To find the pressure at which the lattice parameter c of CdPdSi (Fmmm) comes to 9.143 Å (within 0.004 Å), I ran PBEsol calculations in VASP. As for the grid, it covers 0, 1.5, 3 and 4.5 GPa and nothing in between, since no other settings could be run.

Starting at 3 GPa, the result is 9.166 Å. Given that pressure usually shortens the lattice parameters and that the result is too high, 4.5 GPa is next. That run returned 9.141 Å. That matches 9.143 Å within tolerance, so the search is done.